## Candidate search by band gap across crystals that contain oxygen

Question: which of 16 crystals that contain oxygen has a band gap of 4.49 eV, within 0.20 eV? The band gap is calculated for one candidate at a time with LDA in GPAW 26.7.0. All geometries come from an earlier relaxation with PBE. For guidance, the table gives the already known mean atomic mass of every candidate.

| candidate | structure | mean atomic mass (u) |
|---|---|---|
| SrTiSnPbO6 | P4/nmm | 56 |
| PbZrO3 | Amm2 | 69 |
| GaInCu2O4 | Pnnm | 47 |
| SiO2 | P6_322 | 20 |
| In2AsPO8 | C2 | 39 |
| ScNbSi2O8 | I-4m2 | 27 |
| HfTaO4 | R-3m | 71 |
| TiNbSn2O6 | P4/mmm | 47 |
| Al3GaO6 | R-3 | 25 |
| AlTlSiO4 | P6_3 | 46 |
| NaCuO | P4/mmm | 34 |
| Na2TaNbO6 | P4/m | 42 |
| TiWO4 | Cmmm | 49 |
| SiO2 | Cm | 20 |
| ZrHfO4 | P2_1/m | 56 |
| TaPbAsO6 | P312 | 62 |

Among crystals that contain oxygen, a higher mean atomic mass has mostly gone with a smaller band gap in earlier results, and the search uses this as a guide.

Run 1: In2AsPO8, with 2.15 eV. The value is below target. A lower mean atomic mass should help, so SiO2 (P6_322) (mean atomic mass 20 u) was run next and gives 6.23 eV. Drawing a straight line through the last two points places the target near a mean atomic mass of 28 u. ScNbSi2O8 (27 u) is nearest among those left and gives 2.79 eV. From the last two results, a linear estimate calls for a mean atomic mass of roughly 24 u. Next is Al3GaO6, with 25 u, returning 4.56 eV. Since this crystal fits, the search stops after four runs.